This search looks for the pressure at which the lattice parameter c of Ti2InN (P6_3/mmc) comes to 13.9626 Å, within 0.0100 Å. Each run uses SevenNet-l3i5 in SevenNet. Only the values 0, 3, 6, 9 and 12 GPa can be sampled in the calculations.

The first run, at 0 GPa, gives 14.0318 Å.
The value is too high at this point. We moved to 6 GPa, since pressure usually shortens the lattice parameters. The new value is 13.9047 Å.
A linear estimate from the last two runs puts the target near 3.3 GPa. The closest setting is 3 GPa. It gives 13.9599 Å.
This result lies close enough to the target of 13.9626 Å. The search stops after three runs.